Searching crystals that contain germanium for a target band gap

Which of 11 crystals that contain germanium has a band gap of 4.867 eV, within 0.200 eV? Each candidate is calculated in turn. The calculations use LAK in VASP. All structures had first been relaxed with PBEsol.

Each candidate's mean atomic mass is given in the following table.

| candidate | structure | mean atomic mass (u) |
|---|---|---|
| GeSnO4 | C2 | 42.56 |
| GeSb2S4 | I-4m2 | 63.48 |
| NiGeS2 | P-3m1 | 48.86 |
| TaAlGe2O6 | P4/mmm | 44.92 |
| Hf3VSi4Ge4 | C222 | 82.44 |
| GeO2 | P3_121 | 34.88 |
| BaGeP2O8 | C2/m | 33.33 |
| HfVSi2Ge2 | F222 | 71.81 |
| Sr2Al2GaGe | Pmm2 | 61.93 |
| SiGe5 | Imm2 | 65.21 |
| Fe2GeS4 | spinel | 44.65 |

Among crystals that contain germanium, a higher mean atomic mass mostly goes with a smaller band gap. Earlier results show this. The choice of candidate follows from it. A first calculation for NiGeS2 gives 0.000 eV. Too low. The next pick is BaGeP2O8, whose mean atomic mass is lower, at 33.33 u. The result is 5.356 eV. Linear estimate: the target lies at a mean atomic mass of about 34.75 u. Among those left, GeO2 is closest, with 34.88 u. It gives 4.236 eV. No crystal was found. By the guiding rule, the mean atomic mass should lie between 33.33 u and 34.88 u. None of the remaining candidates has a mean atomic mass in that window. The nearest value was 5.356 eV, for BaGeP2O8. The target was 4.867 eV.